# Matching a prescribed change in volume per atom within a set of silver-doped crystals

Which of 13 silver-doped crystals has a change in volume per atom of -0.9 %, within 0.1 %? I calculate the change in volume per atom candidate by candidate with r2SCAN in the unnamed code. Known values of the distance to the site's neighbours, from earlier calculations, for each candidate:

```
candidate    crystal structure                                                               defect  mean distance to neighbours (Å)
CdPb3Te4                  R-3m                                           Ag-doped, cell of 32 atoms                           3.0666
FePt3                   P4/mmm                                           Ag-doped, cell of 32 atoms                           2.7685
SrPdAs                P6_3/mmc                                           Ag-doped, cell of 24 atoms                           2.5465
NiSi                      Pnma                                           Ag-doped, cell of 32 atoms                           2.5814
Ta2Si                   I4/mcm                                           Ag-doped, cell of 24 atoms                           3.0282
Cu2SiS3                 Cmc2_1                                           Ag-doped, cell of 36 atoms                           2.4897
ScAuSn            half-Heusler                                           Ag-doped, cell of 48 atoms                           2.8017
PtMo3                    Pm-3n                                           Ag-doped, cell of 32 atoms                           2.7988
TiVSiGe                   Pmm2                                           Ag-doped, cell of 32 atoms                           2.8125
SiGeO4                    Cmmm  Ag-doped, −1.5% biaxial strain in the (001) plane, cell of 48 atoms                           1.9878
Ir3Mo                 P6_3/mmc                                           Ag-doped, cell of 24 atoms                           2.7674
Cu3AsSe4                 I-42m                                           Ag-doped, cell of 32 atoms                           2.5767
Sr2AlGa3Au4               C222                                           Ag-doped, cell of 30 atoms                           2.6524
```

Among silver-doped crystals, a larger distance to the site's neighbours has mostly gone with a smaller change in volume per atom in earlier results. I let this guide my choice.

For the first candidate, Ag-doped FePt3, the result is 0.4 %. Since the result exceeds the target, I choose Ag-doped CdPb3Te4, with a larger distance to the site's neighbours of 3.0666 Å. It yields -0.8 %. This crystal is the one I was looking for, so the search ends here.